The task: find the biaxial strain in the (010) plane at which InTlTeSe (Ima2) has a band gap of 0.27 eV, to within 0.01 eV. Each run is a PBEsol calculation in GPAW. The choice is limited to -2, -1, 0, +1 and +2 %, the only settings at which runs can be made.

At −1 %, the first result is 0.22 eV. Too low. To learn which way to move, we run a second time at +1 % and get 0.33 eV. From the last two runs, a linear estimate puts the target at about −0.1 %. At 0 %, the nearest available setting, the result is 0.27 eV. This is within the tolerance, so the search stops here.